Which of 8 crystals of the CdI2 type that contain selenium has an elastic constant C44 of 14.00 GPa, within 0.50 GPa? I calculate the elastic constant C44 with PBE+D3(BJ) in the unnamed plane-wave code, one candidate at a time.

For each candidate, the volume per atom from earlier calculations is:

| candidate | volume per atom (Å³) |
|---|---|
| TaSe2 | 20.987 |
| VSe2 | 18.769 |
| NbSe2 | 20.740 |
| ZrSe2 | 24.334 |
| HfSe2 | 24.283 |
| SnSe2 | 25.573 |
| TiSe2 | 20.528 |
| GeSe2 | 22.223 |

Earlier results for crystals of the CdI2 type that contain selenium show that those with a larger volume per atom mostly have a smaller value of elastic constant C44. I use this to choose the next candidate.

1. For VSe2, the first candidate, the elastic constant C44 comes out as 23.99 GPa.
2. That is too high, so I take a crystal with a larger volume per atom next: HfSe2, whose volume per atom is 24.283 Å³. It gives 14.15 GPa.

This is the crystal I was looking for, so the search ends here.